## Finding among crystals that contain tin a crystal with a target formation energy

The target was a formation energy of -1.078 eV/atom, with a tolerance of 0.030 eV/atom, and the candidates were 14 crystals that contain tin. Each run used PET-OMat-S in UPET and covered a single candidate.

The table below lists the mean nearest-neighbour distance of each candidate, taken from earlier calculations.

```
candidate	mean nearest-neighbour distance (Å)
CdSnSeS (R3m)	2.8425
CsSnI3 (Pnma)	3.3153
CoAuSn8 (C222)	2.7328
InAg6Sn (Pmm2)	2.9320
NbSnH4 (R-3m)	2.0027
Si5Sn2C (Pm)	2.2223
In2CdSnAs3P (Cm)	2.6123
InPtSn (P-4m2)	2.8019
Sn3PbSeS3 (P4/mmm)	2.9712
NiPdSn2 (P-3m1)	2.6472
MgZn3Sn2Se3S3 (P31m)	2.5064
Sn3TeSeS (Imm2)	2.9315
TaCoSn (half-Heusler)	2.5821
SiSnPb (Cm)	2.5811
```

The choice was guided by earlier results for crystals that contain tin: among them, a larger mean nearest-neighbour distance mostly came with a lower formation energy. A first run was made for NiPdSn2, giving -0.378 eV/atom. Being too high, the result led to the choice of CsSnI3, a crystal with a larger mean nearest-neighbour distance of 3.3153 Å, which yielded -1.093 eV/atom. This crystal fell within the tolerance, so the search was complete after two runs.